The aim here is to find the pressure at which Ba2ZrTiO6 (Fm-3m) has a change in volume per atom of -2.9 %, give or take 0.2 %, using calculations with PET-MAD-S 1.6 in UPET. The choice is limited, as the calculations can be carried out only at 2.5, 5, 7.5 and 10 GPa.

We begin at 7.5 GPa, which yields -4.2 %. The value falls short of the target. With only one point, the direction is not yet clear, so we try 2.5 GPa next, which yields -1.5 %.

On a straight line through the last two points, the target falls at about 5.1 GPa. The closest setting we can use is 5 GPa, and it yields -2.9 %. Close enough to the target of -2.9 %, that result ends the search.